At which strain along [010] under uniaxial stress does the band gap of Ge2Sn2TeSe3 (Pm) reach 0.391 eV? A deviation of 0.006 eV is allowed. The runs use rev-vdW-DF2 in Quantum ESPRESSO. The settings at which a calculation may be performed are restricted to -0.8, 0, +0.8 and +1.6 %.

Start at 0 %. The result is 0.318 eV.

The result falls short of the target. A second run is needed to find the direction. At +1.6 % the value is 0.389 eV.

This result is within the tolerance. In total the search used two runs.